**Which value of the thickness of a film with (10-10) faces gives CdSe (wurtzite) the required band gap**

Let us find the thickness of a film with (10-10) faces at which CdSe (wurtzite) reaches a band gap of 1.28 eV, to within 0.04 eV. We try settings one at a time, calculating each with GPAW at the PBEsol level. The available settings are limited to 3.7, 7.5, 11.2 and 14.9 Å.

The first run, at 11.2 Å, gives 1.13 eV. The value is below the target, but a single run does not show the direction. A second run at 7.5 Å gives 1.31 eV. We are within the tolerance now, and the search stops.